For Cd4Te2SeS (Pmm2), we look for the share of Cd replaced by Zn that gives a mean nearest-neighbour distance of 2.500 Å, accepting a deviation of 0.010 Å. The runs are done with CP2K at the PBE level. Keep in mind that calculations are possible at 0, 25, 50, 75 and 100 % and at no other settings.

At 25 %, the first calculation gives 2.613 Å. This is too high, and one point alone does not tell us which way to move. The second run, at 0 %, gives 2.702 Å. The last two runs, joined by a straight line, point to roughly 57 %. At 50 %, the nearest setting available, the result is 2.566 Å.

Drawing a straight line through the last two results, we expect the target near 74 %. The closest setting we can use is 75 %. It gives 2.527 Å. A straight line through the last two runs reaches the target at about 92 %. The nearest available setting is 100 %, which gives 2.496 Å. The target is reached within the tolerance after five runs, and the search is complete.